### Search over biaxial strain in the (0001) plane for the target mean nearest-neighbour distance of TiVWC2 (R3m)

This entry tracks a search for the biaxial strain in the (0001) plane that brings the mean nearest-neighbour distance of TiVWC2 (R3m) to 2.100 Å, within 0.001 Å, using PBEsol calculations in VASP 6.6.1. Bear in mind that we can only look at 0, +1.2, +2.4 and +3.6 %, since those are the settings for which runs can be done here.

Starting from 0 %, the first result is 2.081 Å. The value so far is too low. Since stretching a crystal usually moves its atoms apart, the next setting to try is +1.2 %, which gives 2.087 Å.

From the last two runs, a linear estimate places the target at about +3.8 %. At +3.6 %, the closest available setting, the result is 2.100 Å. That meets the target within the tolerance, which ends the search after three runs.

Each run discussed above appears in the table below, in the order it was performed.

\begin{tabular}{lr}
\hline
strain (\%) & mean nearest-neighbour distance (Å) \\
\hline
0 & 2.081 \\
1.2 & 2.087 \\
3.6 & 2.100 \\
\hline
\end{tabular}